For AlCuAg (Imm2), the lattice parameter b should reach 3.2009 Å, give or take 0.0020 Å. The setting varied is the pressure, and each run uses PBEsol in GPAW. Runs are available only at the following settings: 0, 1.5, 3 and 6 GPa.

The search starts at 0 GPa, which gives 3.2492 Å. The value so far is too high. Since pressure usually shortens the lattice parameters, the next setting to try is 1.5 GPa, and it gives 3.2364 Å. A linear estimate from the last two runs points to about 5.7 GPa. The run is made at 6 GPa, the nearest available setting, and yields 3.2003 Å. That falls within the tolerance, which completes the search in three runs.

The table below lists all of these runs in the order in which they were made.

```
pressure (GPa),b (Å)
0,3.2492
1.5,3.2364
6,3.2003
```